# The effective electron mass of crystals of space group P3m1: selection of a crystal with the wanted value

From 8 crystals of space group P3m1, a crystal with an effective electron mass of 1.34 mₑ, within 0.01 mₑ, is to be found. Candidates are calculated singly with PBE in CP2K. Earlier calculations give the following values of minimum direct gap for the candidates.

```
candidate,minimum direct gap (eV)
CsAu3SbCl,0.89
ScAlGa2N4,2.33
CdZnS2,1.24
LaY2ScO6,3.87
CsAu3PCl,0.71
GaInBN3,0.68
Pb3TeSeS,0.43
CsAu3AsCl,0.77
```

The choice is guided by a trend seen in earlier results for crystals of space group P3m1: the minimum direct gap and the effective electron mass mostly rise together.

The first candidate is CsAu3PCl, with an effective electron mass of 0.16 mₑ. This is too low, so a crystal with a larger minimum direct gap is taken next: LaY2ScO6, with 3.87 eV. It gives 1.34 mₑ. This matches 1.34 mₑ within the tolerance, so the search is concluded with this crystal.